Adjustment of biaxial strain in the (001) plane for a prescribed density of AlInP2 (P-4m2)

Sought: the biaxial strain in the (001) plane that gives AlInP2 (P-4m2) a density of 3.68 g/cm³, within 0.01 g/cm³. All runs were made with PBEsol in VASP 6.6.1. No settings other than -1, 0, +1 and +2 % were considered in the calculations.

The first run, at 0 %, gives 3.71 g/cm³.
The next run used +1 %, which gave 3.68 g/cm³. This setting was chosen on the side indicated by physics, since stretching a crystal usually lowers its density and the preceding value was too high.
The deviation from the target is within the tolerance. The search was therefore closed.